The goal is a lattice parameter a of 8.7726 Å, within 0.0500 Å, for PbAs2S4 (Pnma). The setting to adjust is the pressure, and each run uses PET-MAD-S 1.6 in UPET 0.3.1. The settings that can be run are 0, 1.5, 3 and 6 GPa, and nothing in between.

At 0 GPa, the first run gives 9.4445 Å. So far the result is too high, and it is known that pressure usually shortens the lattice parameters. The search therefore continues with 1.5 GPa and obtains 9.0138 Å. Drawing a straight line through the last two results gives an estimate of about 2.3 GPa. We run at 3 GPa, the nearest available setting, and get 8.7967 Å. This result lies within the tolerance, and the search ends here.